We look for the biaxial strain in the (0001) plane that brings the band gap of CsNaF2 (R-3m) to 6.14 eV, with a tolerance of 0.01 eV. Each run uses r2SCAN in GPAW. A separate PBE relaxation fixed the crystal structures before this step. For this task, you pick your runs from 0, +0.5, +1 and +1.5 % and from nothing else.

You start at 0 % and obtain 6.25 eV.

The first value is too high, and the setting behind it already lies at the edge of the range. The remaining candidates all lie on one side, and +1 % comes next. It yields 6.18 eV.

From a linear estimate, the target lies at about +1.57 %. You run the nearest setting, +1.5 %, which gives 6.14 eV.

The value is within the tolerance, and the search ends after three runs.

Here are all the runs so far, listed in the order in which they were done.

```
strain (%),band gap (eV)
0,6.25
1,6.18
1.5,6.14
```